To identify which of 12 crystals of four elements has a band gap of 2.76 eV within 0.10 eV, we compute the band gap of individual candidates sequentially with PBE in ABINIT. The formation energy of each candidate, known from earlier calculations, is listed below.

```json
[
  {"candidate": "CsRbPtCl6", "structure": "F-43m", "formation energy (eV/atom)": -1.3094},
  {"candidate": "LaLuAl2O6", "structure": "P-3m1", "formation energy (eV/atom)": -3.0948},
  {"candidate": "HfAlWC", "structure": "R3m", "formation energy (eV/atom)": -0.3263},
  {"candidate": "AlGa7As5P3", "structure": "Cm", "formation energy (eV/atom)": -0.3907},
  {"candidate": "KLi2AuO2", "structure": "I4mm", "formation energy (eV/atom)": -1.2333},
  {"candidate": "Ba2TaBiO6", "structure": "Fm-3m", "formation energy (eV/atom)": -2.5006},
  {"candidate": "YSc6InN8", "structure": "C2/m", "formation energy (eV/atom)": -1.5766},
  {"candidate": "TaVMo2C4", "structure": "R3m", "formation energy (eV/atom)": -0.2194},
  {"candidate": "Hf2TiCN2", "structure": "P3m1", "formation energy (eV/atom)": -1.4835},
  {"candidate": "Ga6SbAs2P3", "structure": "P3m1", "formation energy (eV/atom)": -0.3034},
  {"candidate": "AlIn2SbAs2", "structure": "P3m1", "formation energy (eV/atom)": -0.2100},
  {"candidate": "Al2Ga4Sb3P3", "structure": "Pmm2", "formation energy (eV/atom)": -0.2565}
]
```

The choice of the next candidate is informed by earlier results for crystals of four elements, in which the band gap tends to be smaller where the formation energy is higher.

Calculation of the band gap of Hf2TiCN2, the first candidate, gives 0.00 eV. The result being too low, the search proceeds to LaLuAl2O6, whose formation energy of -3.0948 eV/atom is lower. It returns 3.26 eV. The value lies above the target. The next candidate, Ba2TaBiO6, has a higher formation energy of -2.5006 eV/atom and gives 2.71 eV. This crystal is therefore the one sought, and the search ends after three runs.